At which biaxial strain in the (001) plane does the density of Mg4ZnO5 (I4/m) come to 4.165 g/cm³, within 0.010 g/cm³? We answer this with calculations using PBEsol in VASP 6.6.1. Calculations were possible only at -2, -1, 0, +1 and +2 %.

Starting with 0 %, we get 4.280 g/cm³.

The value so far is too high. Since stretching a crystal usually lowers its density, the next setting should lie on the side that corrects this, so we try +2 %, which gives 4.171 g/cm³.

That is close enough to the target of 4.165 g/cm³, and the search stops after two runs.